The task: find the strain along [110] under uniaxial stress at which Zn6SeS5 (P-4m2) has a mean nearest-neighbour distance of 2.385 Å, to within 0.001 Å. Each run is a PET-OMat-S calculation in UPET 0.3.1. Only the settings 0, +1.5, +3 and +4.5 % are available for runs.

A first run at 0 % gives 2.373 Å.

Because stretching a crystal usually moves its atoms apart, a value that is too low points to +3 %. That run gives 2.381 Å.

A straight line through the last two runs reaches the target at about +4.5 %. The nearest available setting is +4.5 %, which gives 2.385 Å.

The result is within the tolerance, so no more runs are needed. The search took three runs.